At which share of Mg replaced by Zn does the electronic permittivity of Mg4SiSnO8 (F-43m) reach 3.43, within 0.06? Calculations with PBEsol in the unnamed plane-wave code answer this. The available settings are 0, 25, 50, 75 and 100 %, and no others can be run.

The first setting is 50 %, and it gives 4.04. The value lies above the target. Since the direction is not yet known, a second run follows at 75 %. It gives 4.33. The direction was wrong. Going to the other side, at 25 %, the calculation gives 3.75. The value moved toward the target without reaching it. The next run is further along, at 0 %, and gives 3.45. This is within the tolerance, and the search ends after four runs.